Runs with PBE in VASP determine at which biaxial strain in the (100) plane the mean nearest-neighbour distance of ZnWO4 (P2/c) comes to 1.896 Å, within 0.001 Å. Runs are possible only at the following settings: -2, -1, 0, +1 and +2 %.

At +2 % the result is 1.899 Å. The value so far is too high. Since stretching a crystal usually moves its atoms apart, the next run uses +1 %, which gives 1.896 Å. That is close enough to the target, so the search stops here.